Which of 12 crystals that contain selenium has an elastic constant C33 of 101.04 GPa, within 1.00 GPa? We calculate the elastic constant C33 for one candidate at a time, with Stillinger-Weber in LAMMPS. Earlier calculations have already provided the mean nearest-neighbour distance of every candidate:

```
candidate	structure	mean nearest-neighbour distance (Å)
Cd8Te3Se4S	R3m	2.6304
ZnCdSeS	R3m	2.4268
Zn3HgSe4	P3m1	2.4709
ZnCd5SeS5	P31m	2.4683
Cd4HgSe4S	R3m	2.5910
Cd3Hg2SeS4	R3m	2.5386
Zn4Te3Se	P3m1	2.5676
Zn8Hg2Te4SeS5	R3m	2.4615
Zn4Hg4SeS7	P3m1	2.4212
Cd3HgTe2Se2	P3m1	2.6705
Zn4CdSe3S2	R3m	2.4143
ZnCd5Se3S3	P3m1	2.5073
```

Earlier results for crystals that contain selenium show that those with a larger mean nearest-neighbour distance mostly have a lower elastic constant C33. This guides the choice. The first calculation, for Zn4CdSe3S2, gives 129.50 GPa. Too high. We move to a larger mean nearest-neighbour distance and take Zn4Te3Se (2.5676 Å), which gives 101.34 GPa. That matches the target of 101.04 GPa, so this crystal is the one sought. The search ends after two runs.